Finding a crystal with a target minimum direct gap among crystals that contain silicon

We look for a minimum direct gap of 5.89 eV, within 0.20 eV, among 13 crystals that contain silicon, calculating one candidate at a time with PBE0@PBE in GPAW. The crystal structures were relaxed beforehand with another method, PBE.

Here are the candidates with their known mean atomic mass:

```
candidate          mean atomic mass (u)
Zr3Si3N8 (Pm)                        34
SnSiO4 (P-3m1)                       35
SiGe3Sn2N8 (Pm)                      43
SiGe (C2/m)                          50
MgHfZnSiO6 (R3)                      39
SiGe2PbS5 (Cm)                       60
Si2PbC3 (Imm2)                       50
YTaSi2O8 (I-4m2)                     38
HfSi2SnO8 (P2)                       40
SiO2 (Cm)                            20
NbSi2BiO8 (I-4m2)                    41
HfSi5N8 (R-3m)                       31
MgZnSiGeO6 (R3)                      29
```

For crystals that contain silicon, earlier results suggest that the minimum direct gap is mostly smaller when the mean atomic mass is higher. We let this guide the search.

Candidate one is Si2PbC3, and its minimum direct gap is 2.18 eV. The result is below the target, so we move to a lower mean atomic mass. The crystal HfSi5N8, at 31 u, gives 3.92 eV. That is too low, so the next crystal should have a lower mean atomic mass: SiO2, with 20 u. It gives 8.07 eV. Draw a straight line through the last two results: it reaches the target at a mean atomic mass of about 26 u. Among those left, MgZnSiGeO6 with 29 u is nearest. Its result is 6.04 eV. So this is the crystal we wanted, found after four runs.